The question for SnO2 (Pbcn) is at which share of O replaced by S its mean nearest-neighbour distance reaches 2.1959 Å, within 0.0100 Å. We answer it with PBE calculations in the unnamed plane-wave code. The setup allows runs at 0, 37.5, 50, 87.5 and 100 % only, and nothing in between.

At 37.5 %, the starting point, the result is 2.1686 Å. Too low, and with one run we do not know in which direction to change the setting. The second run, at 0 %, gives 2.0644 Å. Drawing a straight line through the last two results puts the target at roughly 47 %. The next run was therefore at 50 %, the nearest available setting, and gives 2.1954 Å. The value is within the tolerance, and we stopped the search at this point, after three runs in total.